## The strain along [11-20] under uniaxial stress that gives Ga2TeSe (P3m1) a chosen density

The target is a density of 5.388 g/cm³ for Ga2TeSe (P3m1), with a tolerance of 0.004 g/cm³. The setting varied is the strain along [11-20] under uniaxial stress. Each run uses MACE-MPA-0+D3(BJ) in MACE 0.3.16. The set of possible settings was limited to -1.6, -0.8, 0, +0.8 and +1.6 %.

We begin at 0 %. The result is 5.346 g/cm³. The result so far is too low. It is known that stretching a crystal usually lowers its density. The next run therefore uses −1.6 %. It gives 5.389 g/cm³. This value meets the target of 5.388 g/cm³ within the tolerance. The search is complete. The exact target of 5.388 g/cm³ would lie at roughly −1.563 %, by interpolation between the runs.